## Selecting among crystals of space group P3m1 by their isotopically pure lattice thermal conductivities at 300 K

I ask which of 11 crystals of space group P3m1 has an isotopically pure lattice thermal conductivity at 300 K of 14 W/(m K), within 2 W/(m K), and calculate the isotopically pure lattice thermal conductivity at 300 K one candidate at a time with PBEsol in Quantum ESPRESSO. The Debye temperature of each candidate is known from earlier calculations and is listed in the table below.

```
candidate	elastic Debye temperature (K)
ScAlN2	621.37
MgCdS2	256.67
AlBP2	688.42
ScInN2	407.66
Al2SbAs	317.66
AlBAs2	467.35
ZrGeC2	431.90
AlInP2	370.25
MgZnO2	463.13
Al2InN3	606.87
GaInBP3	413.58
```

For crystals of space group P3m1, earlier results indicate that the isotopically pure lattice thermal conductivity at 300 K is mostly higher where the Debye temperature is higher. This guides my choice.

The first candidate is AlInP2, for which I obtain 36 W/(m K).

Too high. A crystal with a lower Debye temperature comes next, namely MgCdS2 at 256.67 K, which gives 13 W/(m K).

I therefore take this crystal as the one I was looking for, since its result meets the target within the tolerance. In total I made two runs.